Which of 11 crystals that contain niobium has a density of 6.2 g/cm³, within 0.1 g/cm³? We calculate the density with PBE in SIESTA, one candidate at a time.

The table below gives the mean atomic mass of each candidate, which we know beforehand.

| candidate | mean atomic mass (u) |
|---|---|
| TaNb3P4 (Cmmm) | 73 |
| BaZrNbPbO6 (Pmm2) | 62 |
| Nb4C3N (Fmm2) | 53 |
| Nb5MoC3N3 (P3m1) | 53 |
| NbZn2 (cubic Laves) | 75 |
| Zr2NbO6 (Immm) | 41 |
| Nb2SeS (P-6m2) | 74 |
| Hf3Nb5C8 (Amm2) | 69 |
| NbWMo2 (Heusler) | 117 |
| Ti3NbO8 (C2/m) | 30 |
| Ti2TaNbCo8 (R3m) | 70 |

Earlier results for crystals that contain niobium show that those with a higher mean atomic mass mostly have a higher density. We can use this to guide our choice.

The first candidate is Ti2TaNbCo8, and its density comes out as 9.3 g/cm³.

We are above the target, so we go to Zr2NbO6, whose mean atomic mass of 41 u is lower. This gives 6.2 g/cm³.

This crystal matches the target closely enough, and the search is complete.